**Finding the biaxial strain in the (001) plane that gives AlN (rock salt) the birefringence we want**

Our task is to find the biaxial strain in the (001) plane at which AlN (rock salt) has a birefringence of 0.021, within 0.004. We shall do this by running AM05 calculations in VASP 6.6.1. We are limited to a fixed set of settings here, namely -3.6, -2.4, -1.2 and 0 %, so no other values can be chosen.

Our first calculation is at -3.6 %. The result is 0.073. Our first run sat at one end of the range of settings, and the value it gave was too high. The only way forward is towards the other end, so we try -2.4 % next and obtain 0.048. If we draw a straight line through the last two results, it meets the target at roughly -1.1 %. We therefore run at -1.2 %, the closest available setting, and get 0.023. That is close enough to the target of 0.021, and we can stop.

For reference, here are all of the runs from this example, in the order we made them.

| strain (%) | birefringence, extraordinary less ordinary index |
|---|---|
| -3.6 | 0.073 |
| -2.4 | 0.048 |
| -1.2 | 0.023 |